Setting the pressure for a target linear thermal expansion coefficient at 300 K in AlCo (CsCl type)

For AlCo (CsCl type), the goal is a linear thermal expansion coefficient at 300 K of 7.4 ×10⁻⁶/K, with a tolerance of 0.1 ×10⁻⁶/K. The setting to vary is the pressure, and each run is a PBEsol calculation in Quantum ESPRESSO 7.5. The available runs cover 0, 3, 6, 9 and 12 GPa and nothing in between.

Starting from 12 GPa, the calculation gives 6.9 ×10⁻⁶/K. With the first run at an extreme setting already falling short, the search can move in one direction only. It continues with 6 GPa and obtains 7.8 ×10⁻⁶/K. Drawing a straight line through the last two points puts the target near 8.7 GPa. The closest setting we can use is 9 GPa, and it yields 7.4 ×10⁻⁶/K. With the target reached within the tolerance, no further runs are needed. In total the search took three runs.